For ZnHgS2 (R3m), we want a mean nearest-neighbour distance of 2.312 Å (within 0.003 Å) and ask which pressure gives it. Calculations with PET-MAD-S 1.6+D3(BJ) in UPET were used to find out. Only the settings 0, 2, 4 and 6 GPa were possible for the runs.

The first run, at 0 GPa, gives 2.377 Å.

So far the value is too high. We know that pressure usually brings the atoms closer together, so the next step was 4 GPa, which gave 2.333 Å.

Following a straight line through the two latest points, the target should be at roughly 5.9 GPa. At 6 GPa, the closest setting available, we get 2.314 Å.

We stopped here, since this result is within the tolerance. In total the search took three runs.